# Searching among films that contain antimony for a crystal with a target ionisation energy

Which of 13 films that contain antimony has an ionisation energy of 3.9 eV, within 0.1 eV? The ionisation energy is calculated for one candidate at a time with PBEsol in Quantum ESPRESSO. Earlier calculations give the mean nearest-neighbour distance for every candidate, as the following table shows.

| candidate | crystal structure | film | mean nearest-neighbour distance (Å) |
|---|---|---|---|
| SrSb2O6(10-11) | P-31m | 3.5 Å | 2.00 |
| Ca2SbCl(11-20) | P3m1 | 11.4 Å | 2.82 |
| Sb4Te3Se3(110) | P-1 | 7.0 Å | 2.69 |
| GaInBiSb(11-20) | R3m | 4.5 Å | 2.70 |
| GaInSb2(11-20) | P3m1 | 4.5 Å | 2.65 |
| In2SbP(11-20) | R3m | 4.4 Å | 2.57 |
| In2SbAs(010) | Cm | 13.4 Å | 2.68 |
| KSbO2(001) | C2/c | 4.6 Å | 2.11 |
| GaInSbN(11-20) | R3m | 7.8 Å | 2.14 |
| Sb2O3(001) | Pccn | 8.1 Å | 2.01 |
| NaZnSb(100) | P4/nmm | 8.8 Å | 2.81 |
| Al2SbAs(110) | – | 9 Å, As at the surface | 2.52 |
| GaSb(110) | zinc blende | 4.3 Å | 2.61 |

In earlier results for films that contain antimony, those with a larger mean nearest-neighbour distance mostly had a lower ionisation energy. This trend is used to decide which candidate to try next.

We start with Al2SbAs(110). Its ionisation energy comes out as 5.0 eV. The value is too high. We move to a larger mean nearest-neighbour distance and take Ca2SbCl(11-20) (2.82 Å), which gives 4.0 eV. The deviation is within the tolerance. The crystal sought has therefore been found after two runs.